### A target volume per atom in crystals of three elements

Here's the question. We have 14 crystals of three elements. Which one has a volume per atom of 23.886 Å³, within 0.800 Å³? We calculate the volume per atom with PET-MAD-S 1.6 in UPET, one candidate at a time.

First, the mean atomic mass. We already have it for all of them:

```
candidate           mean atomic mass (u)
Mg3GaAs (Pm-3m)                    43.51
AgBiSe2 (R3m)                     118.70
GaBSb2 (R3m)                       81.01
Na5Br2Cl3 (C2/m)                   38.11
Li2AgF3 (P6_3/mcm)                 29.79
Si2Bi2O (I4/mmm)                   98.03
KNbSe3 (R3m)                       73.78
Mg8SiGe3 (Pm-3m)                   36.70
SrPd2P2 (I4/mmm)                   72.48
CdGeN2 (R3m)                       53.26
Si4GeSn (C222_1)                   50.61
Al5BN6 (P3m1)                      19.15
AlIn5Sb6 (P-4m2)                  110.97
TaVSe5 (C2/m)                      89.54
```

In crystals of three elements, earlier results link the two. A higher mean atomic mass mostly means a larger volume per atom. We let that steer the choice.

The first run is Si4GeSn, and it gives 22.779 Å³. The value is too low, so we move to a higher mean atomic mass. We take CdGeN2 (53.26 u) and get 13.572 Å³. That's the wrong way for CdGeN2, even though the rule of thumb said otherwise. So the mean atomic mass isn't everything. The search goes on. Being too low, this calls for a candidate with a mean atomic mass that is higher. Si2Bi2O, at 98.03 u, gives 30.519 Å³. The straight line through the last two results hits the target near 80.51 u in mean atomic mass. Of the crystals left, GaBSb2 is nearest, with 81.01 u. It comes out at 23.134 Å³. That is close enough to 23.886 Å³. We are done after four runs.